Which of 12 crystals of two elements has a maximum zone-centre phonon frequency without LO shift of 656.40 cm⁻¹, within 30.00 cm⁻¹? We calculate the maximum zone-centre phonon frequency without LO shift one candidate at a time with PBE in GPAW 26.7.0. For each candidate, the volume per atom is known from earlier calculations and appears below.

```
candidate    structure  volume per atom (Å³)
CdS        zinc blende                25.880
Ta3Nb             Cmmm                18.252
SiO2            rutile                 8.138
Al2Mo           P4/mmm                19.178
CsO               Immm                27.622
AlC           P6_3/mmc                11.604
GaSb          wurtzite                29.959
V3Sb             Pm-3n                15.022
GaTe         NiAs type                26.001
K3Bi          P6_3/mmc                46.011
MnB2            P6/mmm                 7.576
ZnS             P6_3mc                20.165
```

Earlier results for crystals of two elements show that those with a larger volume per atom mostly have a lower maximum zone-centre phonon frequency without LO shift. We use this to guide the choice.

The search begins with ZnS, which gives 326.85 cm⁻¹. With the result below the target, the next choice is SiO2, which has a smaller volume per atom of 8.138 Å³. Its result is 903.29 cm⁻¹. A linear estimate from the last two results points to a volume per atom near 13.289 Å³. Among those left, AlC is closest with 11.604 Å³, and its result is 654.74 cm⁻¹. This crystal is the one we were looking for, and the search stops here.